For TaNbAl2N4O2 (P1), the distance to the site's neighbours should reach 1.985 Å, give or take 0.001 Å. The setting varied is the share of N replaced by C, and each run uses PBE in the unnamed plane-wave code. Runs are available only at the following settings: 0, 6.25, 12.5 and 25 %.

At 0 %, the starting point, the result is 1.883 Å. Since the first value, taken at one end of the available settings, was too low, the remaining candidates all lie on a single side. Next comes 6.25 %, and it gives 1.983 Å. Going the same way a bit further, the run at 12.5 % gives 1.985 Å. That is within the tolerance, so the search ends here.